### Determination of the share of Ge replaced by Sn that gave SiGe3 (R3m) the wanted lattice parameter a

Calculations with SevenNet-l3i5 in SevenNet were run to find the share of Ge replaced by Sn that brought the lattice parameter a of SiGe3 (R3m) to 7.59 Å within 0.04 Å. Runs were restricted to 0, 33.3, 66.7, 83.3 and 100 %.

Run one was done at 33.3 % and gave 7.23 Å. The first value was below the target. A probe at 0 % was made next and yielded 6.95 Å. The last two runs, joined by a straight line, indicated about 76 %. At 83.3 %, the closest available, the result was 7.59 Å. The result met the target of 7.59 Å within the tolerance, so no further runs were made.